### The band gap of LiGaSe2 (R3m) as a function of the thickness of a film with (11-20) faces

The question is this. At which thickness of a film with (11-20) faces does the band gap of LiGaSe2 (R3m) reach 1.348 eV, within 0.100 eV? Calculations with PBE in GPAW 26.7.0 will answer it. The choice of setting is limited. A run can be made at 4.1, 8.1, 12.2 and 16.2 Å only.

We begin at 4.1 Å. The result is 2.591 eV.

The value from the first run is too high. That run used the outermost setting, so nothing lies further in that direction. We therefore turn to 8.1 Å, and obtain 1.349 eV. This lies within the tolerance of the target, so the search ends.